At what biaxial strain in the (0001) plane does the strain normal to the plane of MgCo6Ge6 (P6/mmm) reach −0.6 %, within 0.1 %? We answer this with PBEsol calculations in the unnamed plane-wave code. Pick from -3, -1.5, +1.5 and +3 %. Those are the only settings we can run.

Our first setting is −3 %. It gives 1.6 %. With the value too high, we look to what we know: a crystal that is stretched in a plane usually gets thinner across it. This points to −1.5 %, which gives 0.7 %.

The linear estimate from the last two runs is about +0.7 %. The nearest setting is +1.5 %. There we get −0.6 %. The search ends here, after three runs, since this result meets the target within the tolerance.

Here are all the runs from above, in the order in which they were done.

| strain (%) | normal strain (%) |
|---|---|
| −3 | 1.6 |
| −1.5 | 0.7 |
| 1.5 | −0.6 |